## Adjusting biaxial strain in the (110) plane to reach a chosen maximum zone-centre phonon frequency without LO shift in CsCaCl3 (cubic perovskite)

Task: find the biaxial strain in the (110) plane at which the maximum zone-centre phonon frequency without LO shift of CsCaCl3 (cubic perovskite) reached 296.9 cm⁻¹, within 3.0 cm⁻¹. Calculations were run with PBE in VASP. We could run the calculations at -3, -1.5, 0, +1.5 and +3 %, and at no other settings.

Started at 0 %. Result: 239.0 cm⁻¹. Too low. With only one point the direction was not known, so a second run followed at −3 %, giving 297.2 cm⁻¹. The search ended here, since the result was inside the tolerance. Total: two runs. By interpolation between the runs, the setting for exactly 296.9 cm⁻¹ was about −2.98 %.